Search for the pressure that gives WMoO6 (P4/mmm) a target volume per atom

The search concerns WMoO6 (P4/mmm): which pressure gives a volume per atom of 13.13 Å³, within 0.03 Å³? It is carried out with PET-MAD-S 1.6 in UPET 0.3.1. Calculations are possible at 0, 2.5, 5, 7.5 and 10 GPa and at no other setting.

First, 0 GPa is tried, giving 13.65 Å³. So far the result is too high. It is known that pressure lowers the volume per atom. The next setting was therefore 5 GPa, which gave 13.35 Å³. A straight line through the last two runs reaches the target at about 8.7 GPa. The nearest available setting, 7.5 GPa, gives 13.21 Å³. A straight line through the two latest results meets the target at about 8.9 GPa. The setting 10 GPa is taken as nearest and gives 13.08 Å³. The results of 7.5 GPa and 10 GPa, two neighbouring settings, lie on either side of 13.13 Å³. Neither is within the tolerance, so no setting is found. The nearer result is that of 10 GPa, 13.08 Å³. Interpolating linearly gives an estimate of about 9.0 GPa.